At what biaxial strain in the (001) plane does the strain normal to the plane of Li4VInO6 (Cm) come to −0.6 %, within 0.1 %? This is answered by calculations with PBEsol, carried out in Quantum ESPRESSO 7.5. The settings covered by the runs are -1, -0.5, +0.5 and +1 %. No other settings can be checked with this data.

Starting at +1 %, the calculation gives −1.3 %. We know that a crystal that is stretched in a plane usually gets thinner across it. With the value so far too low, the next run is placed at +0.5 %. It gives −0.6 %. Since this falls within the tolerance, the search is complete.